**Tuning the volume per atom of CdS (zinc blende) by pressure**

At which pressure does the volume per atom of CdS (zinc blende) reach 22.82 Å³, within 0.10 Å³? Calculations with PBEsol in Quantum ESPRESSO answer this. The available settings are limited to 0, 2, 4, 6 and 8 GPa.

At 0 GPa, the first result is 24.83 Å³.

It is known that pressure lowers the volume per atom. The value so far being too high, 4 GPa was chosen next and gave 23.44 Å³.

By a straight line through the two latest values, the target lies at about 5.8 GPa. At 6 GPa, the nearest setting, the result is 22.89 Å³.

The value is close enough to the target, so no further run is needed. The search took three runs.

The table below lists all runs described above, in the order in which they were made.

```
pressure (GPa)  volume per atom (Å³)
0                              24.83
4                              23.44
6                              22.89
```